Finding the right number of layers for a chosen band gap in PbI2 (P6_3mc)

At which number of layers does the band gap of PbI2 (P6_3mc) reach 2.355 eV, within 0.020 eV? Calculations with PBE+D3(BJ) in VASP 6.6.1 can answer this. Runs were possible at a fixed set of settings only. These were 1, 2, 3 and 4 layers.

The first run is at 2 layers. It gives 2.451 eV. The result is above the target. We need a second point to learn the direction. At 1 layer, we get 2.588 eV.

We went the wrong way. At 4 layers, on the opposite side, the calculation gives 2.279 eV. Since 2 layers and 4 layers fall on either side of the target, 3 layers comes next. It yields 2.341 eV. This is close enough to the target of 2.355 eV. The search stops after four runs.